The task: find, among 12 crystals that contain platinum, a crystal whose density equals 17.08 g/cm³ to within 0.40 g/cm³. PET-MAD-S 1.6 calculations in UPET 0.3.1 handle one candidate at a time.

The mean atomic mass is known beforehand for every candidate, as the table shows.

| candidate | mean atomic mass (u) |
|---|---|
| NbPtMo2 (P4/mmm) | 120.0 |
| Pt2SiSn (Pmc2_1) | 134.2 |
| PtIr3 (Imm2) | 192.9 |
| Al2Pt (I4/mcm) | 83.0 |
| Ta5NbPtIr (Pmm2) | 173.1 |
| Al2Pt (antifluorite) | 83.0 |
| Cs2Pt3S4 (Fmmm) | 108.8 |
| AgPt (R-3m) | 151.5 |
| Al2PtIr (R-3m) | 110.3 |
| Ag2Pt3 (C2/m) | 160.2 |
| PtSnO2 (R-3m) | 86.4 |
| HfPtGe2 (Pmn2_1) | 129.7 |

We let earlier results guide the choice: for crystals that contain platinum, the density is mostly higher where the mean atomic mass is higher.

The search begins with Al2Pt (I4/mcm) and obtains 8.53 g/cm³. We need a higher mean atomic mass and take AgPt, with 151.5 u. It returns 15.58 g/cm³. Fitting a straight line to the last two results places the target at a mean atomic mass of about 166.1 u. Ag2Pt3, at 160.2 u, is the closest of those left, and its result is 16.51 g/cm³. A straight line through the last two results places the target at a mean atomic mass of about 165.5 u. Among the remaining candidates, Ta5NbPtIr comes nearest, with 173.1 u, and gives 17.00 g/cm³. This meets the target 17.08 g/cm³, so this crystal is the one we look for. The search ends after four runs.